Question: which of 11 crystals of space group Fm-3m has a formation energy of −2.53 eV/atom, within 0.09 eV/atom? The formation energy is calculated with r2SCAN in VASP 6.6.1, one candidate at a time. Mean nearest-neighbour distance for each candidate, from earlier calculations:

```
candidate   mean nearest-neighbour distance (Å)
Na2AgSbBr6                               2.9969
Na2PtI6                                  2.9595
Mg2FeF6                                  2.0810
WPb3S6                                   2.6302
Cs3Bi                                    4.0600
SrCaSn2O6                                2.1904
CaPbF6                                   2.0940
Ba2ScNbS6                                2.6510
SrNb2PbO6                                2.1919
K2AuSbCl6                                2.8573
Sr2MgTeO6                                2.1030
```

For crystals of space group Fm-3m, mean nearest-neighbour distance and formation energy mostly rise together: a larger mean nearest-neighbour distance, a higher formation energy. This guides which candidate comes next. Run 1 is K2AuSbCl6. Its formation energy comes out as −1.27 eV/atom. This is too high. The next candidate is Mg2FeF6, whose mean nearest-neighbour distance is smaller, at 2.0810 Å. It gives −2.47 eV/atom. This is the one that was looked for, with the target of −2.53 eV/atom met.